Finding the pressure at which GaBN2 (R3m) reaches a given mean nearest-neighbour distance

The target is a mean nearest-neighbour distance of 1.6210 Å for GaBN2 (R3m), within 0.0020 Å, and the setting to find is the pressure. The runs used MS2 in GPAW. Settings other than 0, 5, 10 and 20 GPa cannot be run.

At 0 GPa, the first run gives 1.6533 Å. The value so far is too high. Since pressure usually brings the atoms closer together, the next run was 5 GPa, which gave 1.6445 Å. The linear estimate from the last two runs is about 18.4 GPa. The closest setting available is 20 GPa, giving 1.6214 Å. That is close enough to 1.6210 Å, so no further runs are needed.